Which of 14 films that contain mercury has an electron affinity of 4.426 eV, within 0.070 eV? The electron affinity is calculated with PBE in Quantum ESPRESSO, one candidate at a time. Values of the band gap, taken from earlier calculations, are listed for all candidates.

| candidate | crystal structure | film | band gap (eV) |
|---|---|---|---|
| Zn2BeHg2Te5(11-20) | R3m | 6.6 Å | 1.239 |
| Na2HgO2(110) | I4/mmm | 9.8 Å | 1.911 |
| ZnCd2Hg2Te5(11-20) | R3m | 9.3 Å | 1.012 |
| ZnCdHgTe3(010) | Cm | 4.6 Å | 1.712 |
| CdHg4Te5(100) | I-4m2 | 9.4 Å | 0.665 |
| ZnHgBiBr(11-20) | P3m1 | 7.0 Å | 0.656 |
| Cd4HgTe5(100) | Imm2 | 7.0 Å | 1.264 |
| Zn2Hg2SeS3(11-20) | P3m1 | 10.2 Å | 1.152 |
| CdHg4Se5(100) | I-4m2 | 4.4 Å | 1.175 |
| ZnHg2Se2S(010) | Cm | 8.5 Å | 0.925 |
| Cs2HgO2(110) | I4/mmm | 12.8 Å | 2.111 |
| Cd5HgS6(010) | Cm | 12.6 Å | 1.208 |
| CdHg4S5(100) | I-4m2 | 4.2 Å | 1.301 |
| HgSnPN(11-20) | P3m1 | 3.9 Å | 1.259 |

For films that contain mercury, earlier results link a larger band gap to a smaller electron affinity in most cases. The choice follows this rule.

For ZnCdHgTe3(010), the first candidate, the electron affinity is 3.571 eV. The value falls short of the target, so the next candidate has a smaller band gap. CdHg4S5(100), at 1.301 eV, gives 4.381 eV. This is within the tolerance, and the search stops at this crystal after two runs.